## Selecting from crystals of three elements by transverse speed of sound

The question was which of 9 crystals of three elements had a transverse speed of sound of 3.921 km/s, within 0.090 km/s. The transverse speed of sound was calculated for one candidate at a time with LDA in CP2K 2026.2.

The volume per atom of each candidate was already known from earlier calculations and is listed below.

```
candidate,volume per atom (Å³)
Cd3HgTe4 (P-43m),33.641
CdBiO3 (R3),14.164
In4SeS3 (Pm-3m),22.031
GaAlN2 (P3m1),10.703
Si3Sn2C (P3m1),19.974
CaMgSi (half-Heusler),24.462
Al2InAs3 (Imm2),23.899
ZnCo3C (Pm-3m),9.785
Cd2SeS (Pmn2_1),25.904
```

Among crystals of three elements, earlier results had shown that a larger volume per atom was mostly accompanied by a lower transverse speed of sound. I used this to choose the next candidate.

The first candidate was CdBiO3, whose transverse speed of sound came out as 2.053 km/s.

The value fell short of the target, and ZnCo3C, whose volume per atom of 9.785 Å³ was smaller, was calculated next. It gave 3.875 km/s.

The search therefore ended with this crystal, which came within the tolerance of the target.